## Finding the biaxial strain in the (11-20) plane that gives Hf3Sn3N8 (R-3m) a target mean nearest-neighbour distance

Goal: the biaxial strain in the (11-20) plane at which Hf3Sn3N8 (R-3m) has a mean nearest-neighbour distance of 2.1344 Å, within 0.0020 Å. Calculations with PBE in CP2K. Runs are possible only at -2, -1, 0, +1 and +2 %.

Beginning at 0 %: 2.1473 Å.

The result so far is too high, and stretching a crystal usually moves its atoms apart. -1 % is therefore next and gives 2.1333 Å.

This lies within tolerance. No further runs are needed.